This report tracks a search among 8 point defects in crystals that contain germanium for a defect formation energy of 2.9 eV within 0.2 eV, using PBEsol in GPAW 26.7.0, one candidate per run. Known maximum shift of a host atom of the candidates, from earlier calculations:

| candidate | crystal structure | defect | max. shift of a host atom (Å) |
|---|---|---|---|
| SiGe7 | Cmm2 | Si-on-Ge antisite (site 2 of 4), −1% biaxial strain in the (110) plane, cell of 32 atoms | 0.0 |
| Ge2SeS | Cm | S-on-Se antisite, cell of 36 atoms | 0.1 |
| GeSiC2 | P3m1 | Ge-on-C antisite (next to 4 Si), cell of 32 atoms | 0.3 |
| Si2GeC | P3m1 | Si-on-Ge antisite (site 1 of 2), cell of 32 atoms | 0.1 |
| SiGe5N8 | Pm | Ge vacancy (site 1 of 5), cell of 27 atoms | 0.2 |
| Si4GeC3 | P-43m | Ge interstitial, cell of 33 atoms | 1.7 |
| SiGe3 | P3m1 | Si vacancy (site 2 of 2), cell of 31 atoms | 0.6 |
| Si3Ge2C | P3m1 | C-on-Si antisite (next to 1 C), cell of 24 atoms | 0.3 |

Earlier results show that for point defects in crystals that contain germanium the maximum shift of a host atom and the defect formation energy mostly rise together: a larger maximum shift of a host atom, a higher defect formation energy. The choice follows this rule. Starting with the Si vacancy in SiGe3, we obtain a defect formation energy of 2.1 eV. Since the value is too low, we pick the Ge interstitial in Si4GeC3, whose maximum shift of a host atom is larger at 1.7 Å. The result is 2.9 eV. The target of 2.9 eV is met, and the search ends with this crystal.